Target: a minimum optical phonon frequency of 80 cm⁻¹, with a tolerance of 3 cm⁻¹. Candidates: 12 crystals of space group Pmm2. Each is calculated in turn with PBE in CP2K 2026.2.

Earlier calculations give the following values of bulk modulus for the candidates:

```json
[
  {"candidate": "TaNbN2", "bulk modulus (GPa)": 322.53},
  {"candidate": "ScCuTeO", "bulk modulus (GPa)": 74.04},
  {"candidate": "Al4SbAs3", "bulk modulus (GPa)": 61.13},
  {"candidate": "AlGaSbAs", "bulk modulus (GPa)": 53.45},
  {"candidate": "GeSn2Pb5", "bulk modulus (GPa)": 29.35},
  {"candidate": "TiVGe2", "bulk modulus (GPa)": 131.56},
  {"candidate": "AlGaPN", "bulk modulus (GPa)": 111.80},
  {"candidate": "AlInSbN", "bulk modulus (GPa)": 68.14},
  {"candidate": "Si5GeSn2", "bulk modulus (GPa)": 66.36},
  {"candidate": "PdIrSi2", "bulk modulus (GPa)": 191.27},
  {"candidate": "TaNbP2", "bulk modulus (GPa)": 192.93},
  {"candidate": "PtIrWMo", "bulk modulus (GPa)": 310.11}
]
```

Among crystals of space group Pmm2, a higher bulk modulus has mostly gone with a higher minimum optical phonon frequency in earlier results, and this guides which candidate we try. The calculation for PtIrWMo, our first candidate, gives a minimum optical phonon frequency of 105 cm⁻¹. The value is above the target. A lower bulk modulus is therefore sought, and PdIrSi2 (191.27 GPa) is calculated next, giving 108 cm⁻¹. The rule of thumb fails for PdIrSi2, whose result moved away from the target. The bulk modulus alone does not settle it, so we keep going. As the value exceeded the target, the next candidate was TiVGe2, whose bulk modulus was lower at 131.56 GPa. The result was 81 cm⁻¹. This is the crystal we were looking for, so the search ends here.